# Searching among crystals that contain potassium for a chosen minimum direct gap

Among 16 crystals that contain potassium, I looked for one with a minimum direct gap of 4.139 eV within 0.200 eV, calculating the minimum direct gap with PBE in VASP for one candidate at a time. I took the crystal structures from earlier relaxations performed with PBEsol.

The mean atomic mass of each candidate is already known and is listed in the table below.

```
candidate           mean atomic mass (u)
KBiS2 (R-3m)                        78.0
KLiGe2 (Imm2)                       47.8
K2Na3I5 (I4/mmm)                    78.2
K2WO4 (C2/m)                        46.6
K2GaAgCl6 (Fm-3m)                   46.8
RbK3Na4Te4 (P-43m)                  67.1
KNbO3 (R-3)                         36.0
K2Na3Cl5 (I4/mmm)                   32.4
KNbO3 (P4mm)                        36.0
K2HgO2 (I4/mmm)                     62.2
K2Na3Br5 (I4/mmm)                   54.7
K4CuAgP2 (C2/m)                     48.7
KScZr2O6 (Amm2)                     36.2
K2Na3F5 (I4/mmm)                    24.2
K2SnO3 (Pnma)                       40.8
K5AgTe3 (P-62m)                     76.2
```

Earlier results for crystals that contain potassium show that those with a higher mean atomic mass mostly have a smaller minimum direct gap. I used this trend to guide the choice of candidates. The first candidate was KScZr2O6, for which I obtained a minimum direct gap of 3.783 eV. This is too low, so I turned to a crystal with a lower mean atomic mass: K2Na3Cl5, whose mean atomic mass is 32.4 u. It gave 4.974 eV. The value exceeds the target. I therefore chose a candidate with a higher mean atomic mass, namely KNbO3 (R-3) (36.0 u), and obtained 4.058 eV. With this result inside the tolerance, I identified this crystal as the one sought.